Screening of films that contain magnesium for a target ionisation energy

Among 11 films that contain magnesium, one with an ionisation energy of 6.886 eV, within 0.100 eV, is sought. The ionisation energy is calculated for one candidate at a time at the HSE06@PBE level with GPAW 26.7.0. All calculations were carried out on structures previously relaxed with r2SCAN.

Values of the band gap from earlier calculations are given below for all candidates.

\begin{tabular}{lrrr}
\hline
candidate & crystal structure & film & band gap (eV) \\
\hline
MgHf2O5(001) & Cmcm & 10.4 Å & 5.16 \\
Mg2Si(111) & antifluorite & 3.7 Å & 1.31 \\
SrMgSe2(110) & P4/mmm & 11.8 Å & 2.01 \\
NaMgF3(001) & Pnma & 10.7 Å & 8.15 \\
Mg2Cd2HgTeSe4(100) & C2 & 4.8 Å & 2.10 \\
MgO(001) & rock salt & 6.3 Å & 5.06 \\
MgTe2(110) & Pa-3 & 9.9 Å & 1.79 \\
MgPbSe2(11-20) & R-3m & 8.1 Å & 2.38 \\
MgCdS2(11-20) & R-3m & 11.4 Å & 1.82 \\
MgC2(001) & I4/mmm & 14.1 Å & 3.34 \\
MgPbSeS(11-20) & P-6m2 & 3.9 Å & 2.75 \\
\hline
\end{tabular}

In previous results for films that contain magnesium, the band gap and the ionisation energy tend to rise together, so a larger band gap is taken to indicate a higher ionisation energy when candidates are selected.

The first candidate, MgPbSe2(11-20), yields an ionisation energy of 5.547 eV. A larger band gap is sought next because the value is too low, and MgC2(001), with a band gap of 3.34 eV, gives 7.623 eV. The target is estimated at a band gap of about 3.00 eV by a straight line through the last two points, and MgPbSeS(11-20), with 2.75 eV, is the closest remaining choice. It gives 5.880 eV. The wanted crystal could not be located among the candidates examined. It is inferred from the results and the governing rule that its band gap lies between 2.75 eV and 3.34 eV, a range in which no untried candidate is found. Across the three runs performed, the closest value, 7.623 eV, was computed for MgC2(001).